At which biaxial strain in the (001) plane does the mean nearest-neighbour distance of SrRuO3 (I4/mcm) reach 2.0980 Å, within 0.0009 Å? Calculations with PBE in VASP answer this. Calculations can be done at -2.4, -1.6, -0.8 and 0 % and at no other setting.

At 0 %, the first run gives 2.1153 Å. It is known that stretching a crystal usually moves its atoms apart. With the current value too high, the search continues at -1.6 %, which yields 2.1027 Å.

The last two runs, joined by a straight line, point to about -2.20 %. At -2.4 %, the nearest setting available, the result is 2.0978 Å. This agrees with 2.0980 Å to within the tolerance, and the search is complete.